We look for the share of Cl replaced by Br at which CsCdCl3 (cubic perovskite) has a band gap of 1.64 eV (to within 0.05 eV), using r2SCAN in VASP 6.6.1. Runs can be performed at 0, 33.3, 66.7, 83.3 and 100 %, but not at any intermediate setting.

Our first run is at 100 % and gives 1.40 eV. A value that is too low at an end setting leaves only one direction open. Moving that way, we try 66.7 % next and find 1.65 eV. This lies within the tolerance, which completes the search.